For Ni3Cu5 (P2/m), the biaxial strain in the (010) plane is sought at which the in-plane stress comes to -2.0 GPa within 0.4 GPa. The runs use EAM in LAMMPS 22 Jul 2025. Calculations are available only at the following settings: -1.5, -0.75, +0.75 and +1.5 %.

At -1.5 %, the first run yields -4.5 GPa. The result is too low, and because more stretching needs more tensile stress, the next setting is +0.75 %. It yields 2.1 GPa.

By a linear estimate, the target lies at about -0.65 %. The next run uses the nearest available setting, -0.75 %, and gives -2.2 GPa. The target of -2.0 GPa is thus met within the tolerance, and the search stops here.